Which of 13 films with (11-20) faces has a surface energy of 0.54 J/m², within 0.10 J/m²? Candidates are calculated one at a time, using PBEsol in the unnamed plane-wave code.

Each candidate has a mean nearest-neighbour distance from earlier calculations. These are listed below.

| candidate | crystal structure | film | mean nearest-neighbour distance (Å) |
|---|---|---|---|
| ScZnInO4(11-20) | R3m | 8.5 Å | 1.9854 |
| Li2SnN2(11-20) | P-3m1 | 6.5 Å | 2.0340 |
| Y2ScGaN4(11-20) | R3m | 8.2 Å | 2.1310 |
| Zn2CdSe2S(11-20) | P3m1 | 8.1 Å | 2.3688 |
| HgCdTe2(11-20) | P3m1 | 9.2 Å | 2.7607 |
| La2CoCuO6(11-20) | R-3 | 8.2 Å | 1.9587 |
| Zn5Te4Se(11-20) | R3m | 6.4 Å | 2.5280 |
| VP(11-20) | NiAs type | 12.4 Å | 2.3238 |
| GaAgBrN(11-20) | R3m | 6.7 Å | 2.1146 |
| ZrHfC2(11-20) | P-6m2 | 6.7 Å | 2.0722 |
| Ge3TeSeS(11-20) | P3m1 | 9.9 Å | 2.5097 |
| ZrHfCN(11-20) | R3m | 4.9 Å | 2.1807 |
| CuGeAsSe(11-20) | R3m | 5.9 Å | 2.3640 |

Earlier results cover films with (11-20) faces. In these, the surface energy is mostly lower where the mean nearest-neighbour distance is larger. The search uses this as a guide.

The search starts with ZrHfCN(11-20). The result is 3.49 J/m². The result is too high. Next is HgCdTe2(11-20), with a larger mean nearest-neighbour distance (2.7607 Å). It gives 0.19 J/m². That is too low. The next candidate has a smaller mean nearest-neighbour distance: Ge3TeSeS(11-20), at 2.5097 Å. It gives 0.36 J/m². By a linear estimate, the target lies near a mean nearest-neighbour distance of 2.2439 Å. The next candidate is VP(11-20) (2.3238 Å), the closest left. It gives 2.27 J/m². The value lies above the target. A candidate with a larger mean nearest-neighbour distance is needed. Zn2CdSe2S(11-20), at 2.3688 Å, gives 0.40 J/m². The result is too low. Next is CuGeAsSe(11-20), with a smaller mean nearest-neighbour distance (2.3640 Å). It gives 0.56 J/m². This crystal meets the target of 0.54 J/m². The search stops.